Which of the crystals of three elements has the wanted Young's modulus?

In this part we want to find which of 11 crystals of three elements has a Young's modulus of 58.85 GPa, within 8.00 GPa. The Young's modulus is calculated for one candidate at a time with SevenNet-l3i5 in SevenNet. From earlier calculations we already know the volume per atom for every candidate. These values are shown here:

| candidate | structure | volume per atom (Å³) |
|---|---|---|
| Ti3Co2Si3 | Cmcm | 13.6 |
| Mg4ZnO5 | Immm | 9.8 |
| Al5Sb3As2 | I-4m2 | 27.8 |
| MnW3B8 | Pm | 9.0 |
| HfTiO2 | P-6 | 11.2 |
| Ta6CuAu | Pm-3 | 17.6 |
| Nb6InPt | P-4m2 | 18.2 |
| Hf2In2O7 | C2/m | 15.6 |
| Al2SbAs | R3m | 27.1 |
| MoTeO6 | P4mm | 14.3 |
| LiBiO3 | R-3 | 13.1 |

To pick candidates, we used a trend from earlier results for crystals of three elements. There, a larger volume per atom mostly comes with a lower Young's modulus. First we calculated Nb6InPt: 123.69 GPa. This is too high, so next we tried a crystal with a larger volume per atom: Al2SbAs, whose volume per atom is 27.1 Å³. It gives 60.40 GPa. So this is the crystal we were looking for.